### Candidate search for a given shear modulus among crystals of space group P3m1 that contain ruthenium

The question is which of 15 crystals of space group P3m1 that contain ruthenium reaches a shear modulus of 99.13 GPa within 5.00 GPa. Calculations with MACE-MPA-0 in MACE address one candidate at a time. Previously calculated formation energies of the candidates are as follows.

<table>
<tr><th>candidate</th><th>formation energy (eV/atom)</th></tr>
<tr><td>CoNiRuSi6</td><td>-0.3897</td></tr>
<tr><td>CoRh7Ru6</td><td>0.0367</td></tr>
<tr><td>NiPdRuSi6</td><td>-0.2887</td></tr>
<tr><td>Ni6Ru2Si3Ge</td><td>-0.3916</td></tr>
<tr><td>CuAgIrRu</td><td>0.2025</td></tr>
<tr><td>Co3Ru2Mo</td><td>0.1565</td></tr>
<tr><td>CoNiRu2</td><td>0.1239</td></tr>
<tr><td>Co5Ru2Si2Ge2</td><td>-0.1826</td></tr>
<tr><td>NbRuMo</td><td>0.0132</td></tr>
<tr><td>NiCuRu2</td><td>0.1382</td></tr>
<tr><td>Co3Ir2Ru</td><td>0.0775</td></tr>
<tr><td>NiRu2SiGe2</td><td>-0.2044</td></tr>
<tr><td>RuMoSiC</td><td>-0.0863</td></tr>
<tr><td>TiPdRuSi6</td><td>-0.2584</td></tr>
<tr><td>Co3Cu2Ru</td><td>0.1121</td></tr>
</table>

Earlier results for crystals of space group P3m1 that contain ruthenium show that those with a higher formation energy mostly have a higher shear modulus. This guides the choice of candidates.

The first candidate is RuMoSiC, with a shear modulus of 84.50 GPa. That is too low. Next comes a crystal with a higher formation energy: NbRuMo, at 0.0132 eV/atom. It gives 68.91 GPa. NbRuMo moves the value away from the target. The rule of thumb fails here, and formation energy is not the only factor. The search continues. Since the value is too low, the next candidate is Co3Ru2Mo, with a higher formation energy of 0.1565 eV/atom. Its result is 95.69 GPa. This meets the target. Result: Co3Ru2Mo, 95.69 GPa, after three runs.